This workflow looks for the biaxial strain in the (010) plane that brings the mean nearest-neighbour distance of CoNi2PtSi4 (Pm) to 2.3100 Å, with a tolerance of 0.0008 Å. The calculations use PET-OMat-S in UPET 0.3.1. Calculations are possible at -2, -1, 0, +1 and +2 %. Settings in between these values are not covered.

The first run, at 0 %, gives 2.3081 Å.

A result that is too low can be corrected with a known relation, namely that stretching a crystal usually moves its atoms apart. Following it, the search continues at +1 %, which gives 2.3121 Å. The target of 2.3100 Å lies between the results for 0 % and +1 %, which are neighbouring settings, but neither result is within the tolerance. The closest is 0 %, with 2.3081 Å. A straight line between the two results reaches the target at about +0.5 %.